Goal: a lattice parameter c of 11.3353 Å for NbP (I4_1md), within 0.0060 Å, by adjusting the share of Nb replaced by Ta. Calculations: PET-MAD-S 1.6+D3(BJ), UPET 0.3.1. The only settings available for runs are 0, 25, 50, 75 and 100 %.

The first run, at 50 %, gives 11.3087 Å.

The value is below the target. To see which direction raises it, I ran 0 % next and got 11.3475 Å.

From a linear estimate over the last two runs, the target should be near 16 %. The nearest setting I can use is 25 %: 11.3318 Å.

The target of 11.3353 Å is met within the tolerance, and the search stops.